### Selecting from crystals of space group Fddd by volume per atom

Which of 11 crystals of space group Fddd has a volume per atom of 11.391 Å³, within 0.800 Å³? The volume per atom is calculated with MACE-MPA-0 in MACE 0.3.16, one candidate at a time. The mean atomic mass of each candidate is already known:

\begin{tabular}{lr}
\hline
candidate & mean atomic mass (u) \\
\hline
AuHO & 71.3 \\
In2Co & 96.2 \\
NbAl2 & 49.0 \\
LiAuO & 73.3 \\
LiAuTe & 110.5 \\
Cs2MnSnTe4 & 118.7 \\
NbGe2 & 79.4 \\
Rb2Pd3Te4 & 111.2 \\
CaMn2O4 & 30.6 \\
GeO2 & 34.9 \\
MoSi2 & 50.7 \\
\hline
\end{tabular}

The choice is guided by earlier results for crystals of space group Fddd: where the mean atomic mass is higher, the volume per atom is mostly larger as well. The search starts with LiAuO: 13.171 Å³. This is more than the target, which points toward a lower mean atomic mass. AuHO, with 71.3 u, gives 11.513 Å³. This is the crystal that was looked for, and the search ends.